Among 15 crystals that contain gallium, we look for one with a band gap of 2.18 eV, within 0.10 eV. The band gap is calculated for one candidate at a time with PBE in Quantum ESPRESSO. These calculations start from structures that had already been relaxed, using PBEsol rather than the method applied here. The mean atomic mass of every candidate is already known and is listed in the table below.

```
candidate          mean atomic mass (u)
Ti3Ga (P6_3/mmc)                   53.3
AlGa3Sb4 (P-43m)                   90.4
ScGa2In3As6 (Cm)                   81.5
YAl2Ga2InSb6 (Cm)                  94.0
GaCuTeS (Aem2)                     73.2
Ga2In2SbAs3 (Pm)                   89.5
GaInAs2 (P3m1)                     83.6
YScGa2O6 (R3)                      36.9
AlGa5N6 (P3m1)                     38.3
GaIn2BN4 (P3m1)                    45.8
GaIn2As3 (Cm)                      87.4
GaAl3N4 (Pm)                       25.8
AlGaP2Se8 (C2)                     65.9
LuYGa2In4 (Pmm2)                  107.8
Ti3Ga4Mo3 (Amm2)                   71.0
```

In earlier results for crystals that contain gallium, the mean atomic mass and the band gap have mostly moved in opposite directions, so that a higher mean atomic mass meant a smaller band gap. The search follows this trend. We start with GaCuTeS. Its band gap is 0.00 eV. This is too low, so the next candidate should have a lower mean atomic mass: YScGa2O6, with 36.9 u. It gives 3.61 eV. Joining the last two results with a straight line points to a mean atomic mass near 51.3 u. The closest remaining candidate is Ti3Ga, at 53.3 u, which yields 0.00 eV. A straight line through the last two results puts the target at a mean atomic mass of about 43.4 u. Of the candidates left, GaIn2BN4 comes nearest (45.8 u), and it gives 0.47 eV. Too low, so we move to a lower mean atomic mass. The choice is AlGa5N6, whose mean atomic mass is 38.3 u, and its result is 2.20 eV. This is close enough to the target of 2.18 eV, so this crystal is the one the search was looking for, found after five runs.